## Search over the biaxial strain in the plane normal to [001] for a specified pressure in HgSe (zinc blende)

This workflow searches for the biaxial strain in the plane normal to [001] that brings the pressure of HgSe (zinc blende) to 0.8 GPa (tolerance 0.1 GPa). Each run is a PBE calculation in the unnamed plane-wave code. Only the settings -3, -2.5, -2, -1.5, -1, -0.5, +0.5, +1, +1.5, +2, +2.5 and +3 % are available for runs in this workflow.

The search begins with a run at +0.5 %. The result is -0.1 GPa. Because stretching a crystal lowers the pressure in it and the current value is too low, the workflow selects -2.5 % as the next setting. It returns 0.6 GPa.

A straight line through the last two runs reaches the target at about -3.36 %. The nearest available setting is -3 %, which gives 0.8 GPa. With this value inside the tolerance, the workflow finishes.